# Mean nearest-neighbour distance of NaRhO2 (R-3m) as a function of biaxial strain in the (0001) plane

This search varies the biaxial strain in the (0001) plane for NaRhO2 (R-3m). The target is a mean nearest-neighbour distance of 2.1274 Å, give or take 0.0010 Å. The calculations use WC in SIESTA. Calculations can be done for -4.5, -3, -1.5 and 0 % and for no other setting.

First run: at −4.5 %, the value is 2.1181 Å. The value so far is too low. We know that stretching a crystal usually moves its atoms apart. This points to −1.5 % as the next setting. It gives 2.1365 Å. The last two runs, joined by a straight line, hit the target near −3.0 %. The closest available setting is −3 %, which gives 2.1267 Å. The tolerance is met, so the search ends. It took three runs in total.